## Finding the pressure that gives HfTi2NbSi4 (Pmmm) the wanted volume per atom

For HfTi2NbSi4 (Pmmm), the volume per atom should come to 15.10 Å³, within 0.03 Å³, and the task is to find the pressure that does this. Calculations are made with r2SCAN in the unnamed code. Runs are possible only at the following settings: 0, 2, 4 and 6 GPa.

Starting at 0 GPa, the calculation gives 15.57 Å³.

The value so far is too high. Since pressure lowers the volume per atom, the next run moves to 4 GPa, which gives 15.12 Å³.

The result is within the tolerance, so no further runs are needed. The search took two runs in total.